**Selecting from crystals of space group P3m1 that contain silver by maximum zone-centre phonon frequency without LO shift**

Among 9 crystals of space group P3m1 that contain silver, one with a maximum zone-centre phonon frequency without LO shift of 202.3 cm⁻¹, within 10.0 cm⁻¹, is sought. Candidates are calculated one at a time with PBEsol in the unnamed code. The table lists the mean nearest-neighbour distance for each candidate, taken from earlier calculations.

```
candidate	mean nearest-neighbour distance (Å)
InAgAuSb	2.793
In3NiAg	2.688
CuAgRhIr	2.644
AlAgS2	2.397
Cu3AgPt2	2.592
Ti2CuAg	2.684
GaAgO2	2.029
AlCuAg2	2.624
CuAgRu	2.614
```

Within crystals of space group P3m1 that contain silver, mean nearest-neighbour distance and maximum zone-centre phonon frequency without LO shift mostly move in opposite directions in earlier results, with a larger mean nearest-neighbour distance giving a lower maximum zone-centre phonon frequency without LO shift. This guides which candidate comes next.

Calculated first, Ti2CuAg gives a maximum zone-centre phonon frequency without LO shift of 282.4 cm⁻¹. Since the value is too high, InAgAuSb follows, with its larger mean nearest-neighbour distance of 2.793 Å. The result is 177.6 cm⁻¹. By a straight line through the last two results, the target lies at a mean nearest-neighbour distance of roughly 2.767 Å. Next is In3NiAg (2.688 Å), with a result of 205.7 cm⁻¹. Its result matches the target of 202.3 cm⁻¹ within the tolerance, and the search stops after three runs.